Calculations with r2SCAN+rVV10, run in the unnamed plane-wave code, are made one candidate at a time to find which of 11 crystals of three elements reaches a shear modulus of 30.67 GPa, within 2.00 GPa.

The table lists the mean nearest-neighbour distance of each candidate, taken from earlier calculations.

```
candidate	structure	mean nearest-neighbour distance (Å)
SnPb2I6	P-3m1	3.2189
CrCu2S4	P-42m	2.1601
Ge2SeS	Pmc2_1	2.4551
SnPbO3	Cmcm	2.1566
Al2CdS4	spinel	2.4366
Pb3I5Br	P3m1	3.1933
PbTiO3	cubic perovskite	2.1245
GaInAs2	R3m	2.4925
ZrPdS4	P2/m	2.4512
In2AsP	P3m1	2.5730
Ge3PbSe4	Pm	2.5749
```

The choice here is guided by earlier results for crystals of three elements: a larger mean nearest-neighbour distance mostly comes with a lower shear modulus. The search begins with GaInAs2. Its shear modulus is 35.50 GPa. Too high. A larger mean nearest-neighbour distance should help, so Ge3PbSe4 (2.5749 Å) comes next and yields 16.73 GPa. To bring the value up, the search moves to a smaller mean nearest-neighbour distance. With 2.5730 Å, In2AsP is chosen, and it gives 30.57 GPa. This crystal is the one that was looked for, and the search ends here.